We search 12 crystals of space group I4/mmm that contain oxygen for a longitudinal speed of sound of 6.173 km/s, within 0.100 km/s, calculating one candidate at a time with MACE-MPA-0 in MACE. Each candidate's mean atomic mass is known already. These values are listed below.

| candidate | mean atomic mass (u) |
|---|---|
| Na5In3O4 | 44 |
| Sr2AlO4 | 38 |
| BaO2 | 56 |
| Sr3Rh2O7 | 48 |
| Sr3Al2O6 | 38 |
| Ba4TiNbSn2O12 | 56 |
| Ba3Sn2O7 | 63 |
| Ba2SrCaTi4O12 | 39 |
| Ba2PdPbO4 | 82 |
| Zr3NbO8 | 41 |
| Ba4Zr2SnPbO12 | 62 |
| Ba4ZrHfTi2O12 | 55 |

Earlier results for crystals of space group I4/mmm that contain oxygen show that those with a higher mean atomic mass mostly have a lower longitudinal speed of sound, and we use this to guide the choice of the next candidate. The first candidate is Ba4Zr2SnPbO12, whose longitudinal speed of sound comes out at 5.846 km/s. That is too low, so the next candidate should have a lower mean atomic mass: Ba4TiNbSn2O12, with 56 u, which gives 6.126 km/s. This is the crystal we were looking for, so the search ends here after two runs.